Target: a change in volume per atom of 2.159 %, give or take 0.100 %. Candidates: 9 indium-doped crystals. Method: PET-OMat-S in UPET 0.3.1, one crystal per run.

For every candidate, the distance to the site's neighbours is available from earlier calculations. They are listed below.

| candidate | crystal structure | defect | mean distance to neighbours (Å) |
|---|---|---|---|
| Sc4GaPt3 | R-3m | In-doped, cell of 32 atoms | 3.0856 |
| Y2Hf2O7 | Fd-3m | In-doped, cell of 44 atoms | 2.1686 |
| LiAg2 | P-3m1 | In-doped, cell of 27 atoms | 2.9381 |
| Ag2HgSnTe2Se2 | Fmm2 | In-doped, cell of 32 atoms | 2.7424 |
| Si7Ge4Sn | Cm | In-doped, cell of 36 atoms | 2.5557 |
| NaAgSn | P6_3/mmc | In-doped, cell of 36 atoms | 3.1848 |
| SrSnS3 | Pnma | In-doped, cell of 40 atoms | 2.6635 |
| Cu2ZnSnSe4 | I-42m | In-doped, cell of 32 atoms | 2.6256 |
| Mo2Si3C5 | R3m | In-doped, cell of 40 atoms | 2.1479 |

Among indium-doped crystals, a larger distance to the site's neighbours has mostly gone with a smaller change in volume per atom in earlier results, so the search uses that.

1. The first crystal calculated is In-doped Ag2HgSnTe2Se2. Result: -0.441 %.
2. The result is below the target, so we move to a smaller distance to the site's neighbours. In-doped Mo2Si3C5 has 2.1479 Å and gives 2.423 %.
3. On a straight line through the last two points, the target needs a distance to the site's neighbours of roughly 2.2027 Å. Nearest among those left: In-doped Y2Hf2O7, at 2.1686 Å. It gives 0.962 %.

So this is where the search stops. Going by the results so far and the rule we used to pick candidates, the crystal we want should have a distance to the site's neighbours between 2.1479 Å and 2.1686 Å. None of the untried candidates falls in that range. The closest we got was In-doped Mo2Si3C5's, at 2.423 %.